Out of 15 crystals that contain zinc, we look for a crystal whose Grüneisen parameter comes to 2.4, allowing 0.1. Its Grüneisen parameter is computed candidate by candidate with PET-OMAD-S in UPET. The table below lists, for each candidate, the shear modulus obtained in earlier calculations.

| candidate | structure | shear modulus (GPa) |
|---|---|---|
| MgZnSeS | P3m1 | 21.3 |
| Zn3CdSe4 | P-43m | 24.8 |
| ZnCd2Se3 | I-4m2 | 18.7 |
| MgZn2Se3 | P3m1 | 21.7 |
| ZnHgS2 | P3m1 | 22.1 |
| ZnTe | wurtzite | 23.2 |
| Zn4Te3Se | P-43m | 23.9 |
| SrZn5 | P6/mmm | 34.1 |
| MgZnAg2 | Heusler | 25.0 |
| Zn4S3O | P-43m | 34.2 |
| YZn5 | P6/mmm | 50.1 |
| ZnAlRh2 | P4/mmm | 96.7 |
| Zn2TeSe | R3m | 24.4 |
| Cu2ZnSnSe4 | I-42m | 24.1 |
| ZnPt | P4/mmm | 67.2 |

The choice of candidates is guided by what earlier results show for crystals that contain zinc, namely that those with a higher shear modulus mostly have a larger Grüneisen parameter.

1. Our first calculation is for ZnHgS2, and it returns a Grüneisen parameter of 0.5.
2. The result falls short of the target. We therefore choose ZnPt, with its higher shear modulus of 67.2 GPa, and the calculation gives 2.4.

This is within the tolerance around the target of 2.4, so the crystal sought has been found.